## Search over strain along [001] under uniaxial stress for a chosen uniaxial stress of W2MoSi5Ge (Cm)

At what strain along [001] under uniaxial stress does the uniaxial stress of W2MoSi5Ge (Cm) come to 5.29 GPa within 1.00 GPa? I determined this with PBE calculations in VASP. The available runs cover -3, -1.5, +1.5 and +3 % and nothing in between.

At -1.5 % the result is -5.36 GPa. At this point the value was too low, and it is known that more stretching needs more tensile stress. Following that, I tried +3 %, which gave 9.68 GPa. A straight line through the last two runs reaches the target at about +1.7 %. The nearest setting available is +1.5 %, which gives 4.99 GPa. This lies close enough to the target of 5.29 GPa, and I stopped after three runs.